**Which of the crystals that contain oxygen has the band gap I want?**

I had 9 crystals that contain oxygen and wanted one with a band gap of 3.69 eV, give or take 0.10 eV. Using HSE06@PBE in GPAW, I calculated the band gap for one candidate after another. I used crystal structures that had already been relaxed with r2SCAN. The mean atomic mass is already known for all candidates, as listed here:

| candidate | mean atomic mass (u) |
|---|---|
| SrBi2O6 (P-31m) | 66.8 |
| Nb8Ag2O21 (C2/m) | 41.8 |
| HfSi3O8 (P3m1) | 32.6 |
| Zn2CdO3 (I-4m2) | 48.5 |
| LaAl2InO6 (R32) | 40.4 |
| Ta2O5 (Pmm2) | 63.1 |
| AlAsO4 (P3_121) | 27.7 |
| LaMgInO4 (I4mm) | 48.9 |
| Zn2SnO4 (Pbam) | 44.8 |

In earlier results for crystals that contain oxygen, a higher mean atomic mass is mostly paired with a smaller band gap. I used that pattern to decide which candidate to try.

The first candidate is Zn2CdO3, and its band gap comes out as 1.72 eV.

The result is below the target, so I picked HfSi3O8, whose mean atomic mass is lower at 32.6 u. It gives 6.17 eV.

Drawing a straight line through the last two results, I expect the target near a mean atomic mass of 41.5 u. The closest candidate left is Nb8Ag2O21, at 41.8 u, which gives 3.73 eV.

This crystal fits the target of 3.69 eV, and I stopped there after three runs.